### Adjustment of biaxial strain in the (0001) plane to reach a specified mean nearest-neighbour distance for VS2 (CdI2 type)

The biaxial strain in the (0001) plane at which the mean nearest-neighbour distance of VS2 (CdI2 type) reaches 2.355 Å, within 0.001 Å, is determined from PBE+D3(BJ) calculations performed with GPAW 26.7.0. Runs could be performed at 0, +1.2, +2.4 and +3.6 % only.

An initial run at 0 % yields 2.337 Å.
Because stretching a crystal usually moves its atoms apart and the current value was too low, +2.4 % was chosen for the next run, giving 2.355 Å.
The tolerance is therefore satisfied, and the search was completed after two runs.